The volume per atom of BN (P-6m2) was to be brought to 9.182 Å³, within 0.030 Å³, by choice of the biaxial strain in the (0001) plane. The runs used rev-vdW-DF2 in Quantum ESPRESSO. Only the settings -1.6, -0.8, 0, +0.8 and +1.6 % were available for the runs.

The search began at 0 %, which gave 8.913 Å³. So far the value had been too low. It is known that stretching a crystal usually gives it more volume. On that basis +1.6 % was chosen next, and it gave 9.197 Å³. This was close enough to 9.182 Å³, and the search was closed after two runs. The runs, interpolated, placed an exact 9.182 Å³ near +1.515 %.